## Search for a target minimum direct gap among crystals that contain rubidium

Calculations with mBJ in VASP, made for one candidate at a time, are used to identify which of 11 crystals that contain rubidium has a minimum direct gap of 10.263 eV, within 0.300 eV. Before these calculations, all structures had been relaxed using r2SCAN.

The table below gives the mean atomic mass of each candidate, which is available in advance.

| candidate | structure | mean atomic mass (u) |
|---|---|---|
| RbAlC2O6 | R-3 | 23.2 |
| Rb2KInF6 | Fm-3m | 43.9 |
| Rb2NaAlF6 | Fm-3m | 33.5 |
| Rb2KAlF6 | Fm-3m | 35.1 |
| Rb2Au2I5Cl | Cm | 123.5 |
| RbZnF3 | cubic perovskite | 41.6 |
| Rb2InAgCl6 | Fm-3m | 60.6 |
| Cs2RbBiF6 | Fm-3m | 67.4 |
| Rb2CaH4 | I4/mmm | 30.7 |
| Rb2KScF6 | Fm-3m | 36.9 |
| Rb2SnPbF6 | P4/mmm | 61.1 |

Previous results show a trend within crystals that contain rubidium: a higher mean atomic mass mostly goes with a smaller minimum direct gap. The search uses this to choose. The first candidate is Rb2NaAlF6, with a calculated minimum direct gap of 10.836 eV. A higher mean atomic mass is needed after this high result, and Rb2KScF6, at 36.9 u, is calculated next, giving 8.574 eV. Too low a result leads to Rb2KAlF6, a candidate with a lower mean atomic mass (35.1 u). The calculation gives 10.460 eV. Since its value falls within the tolerance, this crystal is the one sought.